Here the task is to find, among 16 crystals that contain germanium, a crystal with a formation energy of −2.27 eV/atom, within 0.10 eV/atom. The formation energy is calculated in SevenNet with SevenNet-0+D3(BJ), candidate by candidate.

Earlier calculations give the mean nearest-neighbour distance of each candidate, as listed below.

```
candidate    structure  mean nearest-neighbour distance (Å)
GeSnO4          Pmn2_1                               1.9498
Ru4SiGe3            R3                               2.4331
SiGeO4            Pnc2                               1.7884
ScTaGe2O8        I-4m2                               1.8099
Zn2GeO4          I-42d                               1.8345
In4Si3GeO14       R-3m                               1.8887
La2SiGeO7           Cm                               1.8176
ScTaSiGeO8       I-4m2                               1.7563
Na3AlGeSe         Ima2                               2.7303
Si6GeC7            R3m                               1.8889
GeSnO4            Cmmm                               1.9410
Mg2GeSnO6           R3                               1.9672
MgCdGe2O6           R3                               1.9359
Ga4GeSb2Te        Fmm2                               2.5438
GeSn2Se6          C2/m                               2.6398
Zn2GeO4         spinel                               1.8882
```

Earlier results for crystals that contain germanium show that those with a larger mean nearest-neighbour distance mostly have a higher formation energy. This relation guides the choice among the candidates.

The first candidate is In4Si3GeO14, whose formation energy comes out as −2.14 eV/atom. Since the value is too high, Zn2GeO4 (I-42d) is chosen next for its smaller mean nearest-neighbour distance of 1.8345 Å. It yields −1.62 eV/atom. The rule of thumb fails for Zn2GeO4 (I-42d), whose result lies further from the target. Other things besides the mean nearest-neighbour distance matter, and the search continues. To bring the value down, a crystal with a smaller mean nearest-neighbour distance is needed. ScTaSiGeO8, with 1.7563 Å, gives −2.72 eV/atom. A straight line through the last two results suggests a mean nearest-neighbour distance near 1.7883 Å. SiGeO4, at 1.7884 Å, is the nearest remaining candidate and yields −2.20 eV/atom. This crystal is therefore the one sought, and the search ends.